Runs in Quantum ESPRESSO 7.5 with PBEsol are used to find the pressure at which the minimum direct gap of AlBN2 (P3m1) comes to 5.38 eV, to within 0.02 eV. The available settings are 0, 4, 8 and 16 GPa, and no others.

A first run is made at 0 GPa. It gives 4.99 eV.

Since the first run sat at the edge of the available settings and its value was too low, the remaining settings all lie on one side. Of these, 8 GPa is tried next and gives 5.24 eV.

The last two runs, joined by a straight line, point to about 12.5 GPa. The run is made at 16 GPa, the nearest setting, and gives 5.37 eV.

The result is within the tolerance. The search is complete after three runs.